### Which of the crystals of space group P-43m had the wanted maximum zone-centre phonon frequency without LO shift

To find which of 14 crystals of space group P-43m reached a maximum zone-centre phonon frequency without LO shift of 363 cm⁻¹, within 20 cm⁻¹, candidates were calculated singly with PBEsol in Quantum ESPRESSO.

Below are the candidates together with their volume per atom, as found in earlier calculations.

```
candidate  volume per atom (Å³)
InB3Sb4                    21.6
Al3BN4                      9.2
NbCu3Se4                   21.6
In4AsN3                    18.1
NbCu3Te4                   25.2
NbCu3S4                    19.8
GaAl3As4                   22.9
Na3CaYSe4                  30.1
SiSn3C4                    14.3
Li4SO                      17.0
Ga3InAs4                   24.0
ZnCd3S4                    23.3
Cs4TiSe4                   39.2
GaIn3P4                    23.9
```

This rule held for crystals of space group P-43m in earlier results: those with a larger volume per atom mostly had a lower maximum zone-centre phonon frequency without LO shift. It shaped the order of the search.

The first candidate was InB3Sb4, with a maximum zone-centre phonon frequency without LO shift of 523 cm⁻¹.

With the result too high, the next pick was Na3CaYSe4, whose volume per atom was larger at 30.1 Å³. It gave 260 cm⁻¹.

Fitting a straight line to the two latest results gave a volume per atom of about 26.8 Å³. The nearest remaining candidate, NbCu3Te4 with 25.2 Å³, yielded 261 cm⁻¹.

Since the value was below the target, GaAl3As4 was tried next, with a smaller volume per atom of 22.9 Å³. The result was 373 cm⁻¹.

This was the crystal in question, since its value lay within the tolerance of the target.